## Which of the crystals that contain germanium meets a target band gap

Calculations with LDA in SIESTA search 10 crystals that contain germanium for a band gap of 0.39 eV, within 0.08 eV, one candidate at a time. The crystal structures rest on a relaxation with PBEsol, carried out before the present calculations.

Each candidate's mean atomic mass is known in advance, as the following table shows.

```
candidate   structure  mean atomic mass (u)
Si7Ge5             Cm                 46.65
MgGeO3           C2/m                 28.99
Pd2SiGe          P2_1                 78.39
TiPdGe         P4/nmm                 75.64
AuGe2SbTe5       P3m1                122.44
Ge7SnC4          P3m1                 56.26
Si5Ge2C3           C2                 32.17
Fe6Ge2B         P-62m                 54.57
Ru2SiGe          P2_1                 75.71
SiGe5N8          R-3m                 35.95
```

The choice follows a trend from earlier results for crystals that contain germanium: those with a higher mean atomic mass mostly have a smaller band gap.

The search starts with Fe6Ge2B, whose band gap comes out at 0.00 eV.

The value lies below the target, and Si7Ge5, with a lower mean atomic mass of 46.65 u, comes next. The calculation yields 0.35 eV.

This crystal fits the target of 0.39 eV, and the search concludes after two runs in total.